### Effect of pressure on the density of AlCuF4 (P-43m), with a target value in view

Using LDA in CP2K, I look for the pressure at which AlCuF4 (P-43m) reaches a density of 3.78 g/cm³, within 0.01 g/cm³. I can run calculations only at the following settings: 0, 2, 4 and 6 GPa.

Starting at 0 GPa, I get 3.61 g/cm³.

So far the result is too low. Because pressure raises the density, the next run used 2 GPa. It gives 3.70 g/cm³.

Fitting a straight line to the last two runs, I expect the target near 3.8 GPa. The run at 4 GPa, the nearest option, gives 3.78 g/cm³.

It matches the target of 3.78 g/cm³ within the tolerance. Search complete.